## Finding the right biaxial strain in the (0001) plane for a target volume per atom of W2Te3Se (P3m1)

The question here: at what biaxial strain in the (0001) plane does the volume per atom of W2Te3Se (P3m1) reach 24.00 Å³, within 0.04 Å³? We answer it with rev-vdW-DF2 calculations in Quantum ESPRESSO 7.5. Keep in mind that the runs are limited to -2.4, -1.6, -0.8 and 0 %.

Starting at -1.6 %, we obtain 23.73 Å³. The current value is too low. From physics, stretching a crystal usually gives it more volume, so the search moves on to 0 %. The result is 24.31 Å³. A linear estimate from the last two points puts the target near -0.86 %, so we run at -0.8 %, the closest setting, and get 24.01 Å³. This lands close enough to 24.00 Å³, and we stop.